The task was to identify which of 15 crystals of space group R-3m that contain silver has an elastic constant C12 of 114.16 GPa within 5.00 GPa. The elastic constant C12 was computed successively for individual candidates with MACE-MPA-0 in MACE 0.3.16.

Values of the formation energy from earlier calculations are collected for all candidates in the following table.

```
candidate   formation energy (eV/atom)
CaAg4As2                         -0.29
InAgAuPd                         -0.23
CaAg4Bi2                         -0.18
CaAg4Sb2                         -0.28
Co4AgPd3                          0.21
AgAuPdSn                         -0.19
AgMo                              0.54
Ta2Co3Ag                          0.15
Ni3Ag2                            0.22
CoAgAs4                           0.09
ZnCd2Ag4Pd                       -0.09
LiInAg6O4                        -0.41
Li4AlCu2Ag                       -0.08
AlGaAg2O4                        -1.73
Co2Ag3                            0.38
```

Earlier results establish a tendency within crystals of space group R-3m that contain silver: those with a higher formation energy mostly have a higher elastic constant C12. The candidates were chosen with this in mind.

1. For InAgAuPd, the first candidate, the calculation yields 92.72 GPa.
2. As the result falls short of the target, we turned to a crystal with a higher formation energy, namely CoAgAs4 (0.09 eV/atom), which yields 82.76 GPa.
3. The outcome for CoAgAs4 does not follow the rule of thumb, suggesting that the formation energy accounts for only part of the variation. With the value below the target, the search moved to AgMo, a crystal with a higher formation energy (0.54 eV/atom), which gives 175.55 GPa.
4. Linear estimation from the two most recent results points to a formation energy of about 0.24 eV/atom. Among the remaining crystals, Ni3Ag2, with 0.22 eV/atom, is closest and gave 112.60 GPa.

This crystal thus satisfies the target of 114.16 GPa within the tolerance and is the one sought.